A gap between filled and empty levels of 1.17 eV, to within 0.04 eV, is sought among 10 zirconium-doped crystals. Each candidate in turn is calculated with r2SCAN+D3(BJ) in VASP.

The following table lists the distance to the site's neighbours of the candidates, drawn from calculations carried out earlier.

```
candidate  crystal structure                      defect  mean distance to neighbours (Å)
SnS2                    R-3m  Zr-doped, cell of 36 atoms                             2.58
TiSn2S6                P-3m1  Zr-doped, cell of 36 atoms                             2.56
TiSnSeS3                P3m1  Zr-doped, cell of 36 atoms                             2.61
HfIN                    R-3m  Zr-doped, cell of 24 atoms                             2.18
HfSeS                  P-3m1  Zr-doped, cell of 24 atoms                             2.57
HfSnS4                 P-3m1  Zr-doped, cell of 24 atoms                             2.56
AgBiSCl2                Cmcm  Zr-doped, cell of 30 atoms                             2.71
TiS3                  P2_1/m  Zr-doped, cell of 32 atoms                             2.61
Hf3SeS5                 P3m1  Zr-doped, cell of 36 atoms                             2.61
Hf2Se3S                 P3m1  Zr-doped, cell of 24 atoms                             2.68
```

For zirconium-doped crystals, previous results indicate that the distance to the site's neighbours and the gap between filled and empty levels tend to move in opposite directions, a larger distance to the site's neighbours mostly accompanying a smaller gap between filled and empty levels. The next candidate is chosen with this in mind.

1. The first calculation, for Zr-doped TiSnSeS3, yields 0.20 eV.
2. That falls short, so the next candidate is Zr-doped HfIN, with a smaller distance to the site's neighbours of 2.18 Å. The calculation gives 1.19 eV.

The crystal sought has therefore been found, after two runs.